Here is the question. At which pressure does the effective electron mass of HfWO5 (Pmn2_1) reach 0.69 mₑ, within 0.01 mₑ? We answer it with PBE calculations in SIESTA. Before these calculations, the crystal structures had been relaxed. The method for that was r2SCAN. There are runs at 0, 4, 8 and 16 GPa. Those are the only settings we can use.

At 4 GPa, the first run gives 0.72 mₑ. The value is above the target. We do not yet know the direction, so the next run is at 16 GPa. That gives 0.64 mₑ. A linear estimate from the last two points puts the target near 8.5 GPa. We run at 8 GPa, the closest available setting. That gives 0.69 mₑ. That result falls inside the tolerance. The search ends here, with three runs in total.